**Finding the thickness of a film with (11-20) faces that gives Al3Ag (P-6m2) a chosen mean nearest-neighbour distance**

For Al3Ag (P-6m2), the mean nearest-neighbour distance is to reach 2.7265 Å, within 0.0050 Å. The thickness of a film with (11-20) faces needed for this is found with PBEsol calculations in the unnamed plane-wave code. Runs are available only at 4.3, 7.2, 10.1 and 13 Å.

At 4.3 Å, the first run gives 2.6514 Å.

Too low a result at the end of the range leaves only one direction open. The first run gave such a result. The next run therefore uses 10.1 Å. It yields 2.7278 Å. This meets the target of 2.7265 Å within the tolerance. The search is complete.